Which of 14 point defects in crystals that contain magnesium has a defect formation energy of 2.3 eV, to within 0.3 eV, is determined by calculating one candidate after another with PBE in VASP.

Values of outward shift of the neighbours from earlier calculations are given below for all candidates.

```
candidate   crystal structure                                                                         defect  mean outward shift of neighbours (Å)
MgAl2Ir               Heusler                                            Mg-on-Al antisite, cell of 32 atoms                                 0.043
Mg2Zn3S5                  R3m                                      S vacancy (site 1 of 5), cell of 29 atoms                                −0.185
MgTe                   Cmc2_1        Mg vacancy, +1.5% biaxial strain in the (10-10) plane, cell of 31 atoms                                −0.042
Mg2SeS                   R-3m                                                   Mg vacancy, cell of 27 atoms                                 0.076
MgFeO2                   R-3m                                            Fe-on-Mg antisite, cell of 28 atoms                                 0.060
Mg4SiGe                P4/mmm                                                   Ge vacancy, cell of 23 atoms                                −0.046
Mg2CdPI2Cl             P4/mmm                                                   Cl vacancy, cell of 27 atoms                                 0.349
MgZnSeS                  P3m1                                                    S vacancy, cell of 35 atoms                                −0.005
ScAlMgO4                  R3m         Mg vacancy, +0.5% biaxial strain in the (0001) plane, cell of 27 atoms                                 0.147
CaMgC4                     Cm                                      C vacancy (site 4 of 4), cell of 23 atoms                                −0.812
MgSiO3                    R32                                                   Mg vacancy, cell of 39 atoms                                 0.088
MgCr2O4              I4_1/amd                                                   Mg vacancy, cell of 27 atoms                                 0.100
MgAlGaO4                  R3m                                            Al-on-Ga antisite, cell of 28 atoms                                −0.056
MgZn2SeS2                P3m1  Se-on-Mg antisite, +1.5% biaxial strain in the (0001) plane, cell of 24 atoms                                 0.128
```

Among point defects in crystals that contain magnesium, earlier results indicate that the defect formation energy is mostly higher where the outward shift of the neighbours is larger. This trend was used in selecting candidates. The first candidate is the S vacancy in MgZnSeS, for which a defect formation energy of 3.6 eV is obtained. As the value exceeds the target, a candidate with a smaller outward shift of the neighbours is chosen, namely the Al-on-Ga antisite in MgAlGaO4 (−0.056 Å), which yields −3.2 eV. With the result below the target, the Mg vacancy in MgTe is selected next for its larger outward shift of the neighbours of −0.042 Å. This yields 4.0 eV. A crystal with a smaller outward shift of the neighbours is required because the result lies above the target. The Ge vacancy in Mg4SiGe, with an outward shift of the neighbours of −0.046 Å, is calculated next and gives 2.3 eV. This crystal is thus the one sought, and no further candidates were calculated. In total, four runs were made.